## Searching crystals of three elements for a wanted transverse speed of sound

The task is to find which of 11 crystals of three elements has a transverse speed of sound of 2.349 km/s, within 0.100 km/s. For this, the transverse speed of sound of one candidate after another is calculated with PET-OMat-S, using UPET.

For all candidates, the mean atomic mass is known in advance. It is given in the table below.

| candidate | structure | mean atomic mass (u) |
|---|---|---|
| In4CuPd | I422 | 104.87 |
| TaSi7C8 | P3m1 | 29.60 |
| K4CuAs2 | R-3m | 52.83 |
| Nb3Te5Se | Cm | 110.63 |
| CdCoF4 | Cmmm | 41.22 |
| Fe3CoPd3 | Cm | 77.96 |
| SiGeO4 | F-43m | 27.45 |
| GeSn5C4 | Imm2 | 71.42 |
| ZrHf3O8 | C222 | 62.89 |
| HfNb3N4 | C2/m | 64.15 |
| TiCo6W | P-6m2 | 73.16 |

In earlier results for crystals of three elements, crystals with a higher mean atomic mass mostly showed a lower transverse speed of sound. Candidates are therefore picked with this trend in mind.

First, HfNb3N4 is calculated, and a value of 4.077 km/s is found.

The value is too high. The next candidate is therefore Nb3Te5Se, whose mean atomic mass of 110.63 u is higher, and 2.388 km/s is found for it.

This result lies within the tolerance, and the search among the crystals is stopped here after two runs.